# Screening crystals of space group Amm2 that contain oxygen for a target density

This search covers 10 crystals of space group Amm2 that contain oxygen. The target density is 6.554 g/cm³, with a tolerance of 0.100 g/cm³. One candidate at a time is calculated with SevenNet-l3i5, using SevenNet. Before the search, the mean atomic mass is known for all candidates. Here are the values.

```json
[
  {"candidate": "Ta2NbTl3B2O12", "mean atomic mass (u)": 64.08},
  {"candidate": "TiPbSO2", "mean atomic mass (u)": 63.83},
  {"candidate": "KSn2BiO6", "mean atomic mass (u)": 58.15},
  {"candidate": "KHf2AlS5O", "mean atomic mass (u)": 59.94},
  {"candidate": "K2NaLiTa4O12", "mean atomic mass (u)": 51.20},
  {"candidate": "Ca2TiPbO6", "mean atomic mass (u)": 43.12},
  {"candidate": "Ca2Ir2S5O", "mean atomic mass (u)": 64.09},
  {"candidate": "LaTaPb2O6", "mean atomic mass (u)": 83.03},
  {"candidate": "ZrGe2SnO6", "mean atomic mass (u)": 45.12},
  {"candidate": "Fe4O3F5", "mean atomic mass (u)": 30.53}
]
```

Earlier results for crystals of space group Amm2 that contain oxygen show a pattern. Those with a higher mean atomic mass mostly have a higher density. This guides our choice among them.

1. The first candidate is KSn2BiO6. Its density comes out at 6.828 g/cm³.
2. This is above the target. A lower mean atomic mass should help. K2NaLiTa4O12 has a mean atomic mass of 51.20 u, and its result is 6.572 g/cm³.

The value meets the target of 6.554 g/cm³. The search ends with this crystal.